Calculations with PBEsol in the unnamed code were used to find, among 12 crystals of space group Imm2, one whose density is 17.84 g/cm³, within 0.40 g/cm³. One candidate was calculated at a time. For each candidate, the mean atomic mass, which was known beforehand, is given in the following table.

```
candidate,mean atomic mass (u)
LuYSc2O6,44.98
KCuSbO3,45.40
TiAu7Pt,180.19
HfNb3N4,64.15
Ga2SbAsP2,66.35
ZrNb2V2N5,44.90
ZrHfTiN3,59.93
Cd4HgS5,81.05
VNiAu,102.20
NbVO4,34.64
LaCeZn4,90.09
NaLiC2,13.49
```

In the search, use was made of earlier results for crystals of space group Imm2, which show that a higher density is mostly found together with a higher mean atomic mass.

1. The first calculation was done for Cd4HgS5 and gave a density of 5.42 g/cm³.
2. To bring the result up, TiAu7Pt was taken next, as its mean atomic mass of 180.19 u is higher. It gave 17.99 g/cm³.

This lies within the tolerance, and the search was stopped after two runs, with this crystal as the result.